This brief seeks the biaxial strain in the (001) plane that brings the mean nearest-neighbour distance of HfSi5N8 (I-4) to 1.774 Å within 0.001 Å, using PBEsol in GPAW. Calculations are restricted to 0, +1, +2 and +3 %, with no values in between.

First run: 1.763 Å at 0 %. So far the value is too low. It is known that stretching a crystal usually moves its atoms apart. Accordingly, +2 % is tried next and gives 1.770 Å. By a linear estimate the target lies at about +3.1 %. The nearest setting is +3 %, and it returns 1.774 Å. That meets the target of 1.774 Å within the tolerance, and the search stops after three runs.

Table of runs, in order of execution:

```
strain (%)  mean nearest-neighbour distance (Å)
0                                         1.763
2                                         1.770
3                                         1.774
```